At which share of Se replaced by S does Ga2AgAsSe2 (I-4m2) have a lattice parameter c of 17.83 Å, within 0.03 Å? This is determined with PBEsol calculations in VASP 6.6.1. The available settings are limited to 0, 25, 50, 75 and 100 %. No other values can be run.

A first calculation at 75 % yields 17.50 Å. The value is below target. To find the direction, the next run is at 50 %: 17.67 Å. A linear estimate from the last two runs puts the target at about 26 %. The run at 25 %, the closest setting, gives 17.83 Å. The result lies within the tolerance, and no further runs are needed.